## Search over pressure for a target density of Y2Al2SiGe (Amm2)

For Y2Al2SiGe (Amm2), I searched for the pressure that brings the density to 4.826 g/cm³ ± 0.040 g/cm³. All runs used PBEsol in GPAW 26.7.0. In this setup, runs are possible only at 0, 4, 8 and 16 GPa.

I began with a run at 16 GPa, which gave 5.387 g/cm³. The last value was too high. Because pressure raises the density, I chose 8 GPa for the next run, and it gave 5.085 g/cm³. A straight line through the last two runs reaches the target at about 1.1 GPa. The nearest available setting is 0 GPa, which gave 4.719 g/cm³. From a straight line through the last two runs I expected the target near 2.3 GPa. The run at 4 GPa, the nearest setting, gave 4.913 g/cm³. I found no setting that gives 4.826 g/cm³ within the tolerance. The settings 0 GPa and 4 GPa are adjacent, and their results lie on either side of the target without reaching it. Of the two, 4 GPa comes closest with 4.913 g/cm³. Interpolating linearly, the target would be reached at about 2.2 GPa.